The aim was a volume per atom of 17.61 Å³ for Nb (bcc), with a tolerance of 0.03 Å³, reached by varying the biaxial strain in the plane normal to [001]. All runs were done in the unnamed code at the r2SCAN level. Runs were available for -3, -2.5, -2, -1.5, -1, -0.5 and 0 %, and only for these.

Starting at 0 %, the calculation returned 18.04 Å³. It is known that stretching a crystal usually gives it more volume. With the value too high, -0.5 % was chosen next and gave 17.96 Å³. A straight line through the last two runs reached the target at about -2.69 %. The nearest available setting was -2.5 %, which gave 17.62 Å³. The result lay within the tolerance of the target, so no further runs were made.